Search among crystals of four elements for a target density

Among 8 crystals of four elements, one with a density of 7.2 g/cm³, within 0.1 g/cm³, is sought. The density is calculated for one candidate after another with PBE in Quantum ESPRESSO.

For every candidate, the mean atomic mass is already available, as listed below.

```
candidate,structure,mean atomic mass (u)
Li2HfWO6,R3,47.22
AlCoNiCu,F-43m,52.04
NaLaRu2O6,I-42m,46.00
In3SbPN,P3m1,85.20
RbKNb2O6,P4mm,40.64
YScAlN3,P3m1,33.81
ZrTiZn2O6,C2/m,36.58
HfSi2GeO8,I-4m2,36.27
```

The choice is guided by earlier results for crystals of four elements, in which those with a higher mean atomic mass mostly have a higher density.

1. As the first candidate, HfSi2GeO8 is calculated, and its density comes out as 5.8 g/cm³.
2. The value lies below the target. The next candidate, AlCoNiCu, has a higher mean atomic mass (52.04 u) and yields 7.4 g/cm³.
3. A mean atomic mass of about 50.07 u is estimated for the target by a straight line through the last two points. Li2HfWO6, with 47.22 u, comes nearest and yields 7.2 g/cm³.

The target value of 7.2 g/cm³ is reached with this crystal, after three runs in total.